We search 10 crystals of space group P-6m2 for one with a volume per atom of 12.7 Å³, give or take 0.8 Å³, running HSE06 in VASP for one candidate at a time. The table below gives the mean atomic mass, known in advance, for each candidate.

```
candidate  mean atomic mass (u)
Mg5CdO6                      27
SiGe                         50
AlGaAg2O4                    47
CsZnAs                       91
CsZnSb                      107
CsZnP                        76
Mg5HgO6                      35
Mg5ZnO6                      24
ZnCdO2                       52
Al2CuAgO4                    36
```

The choice follows a trend from earlier results: in crystals of space group P-6m2, the mean atomic mass and volume per atom mostly rise together, so a higher mean atomic mass points to a larger volume per atom. We start with Mg5ZnO6 and get 11.1 Å³. That is too low, so we move to a crystal with a higher mean atomic mass: Mg5HgO6, at 35 u. It gives 12.4 Å³. This is the crystal we want, and the search ends.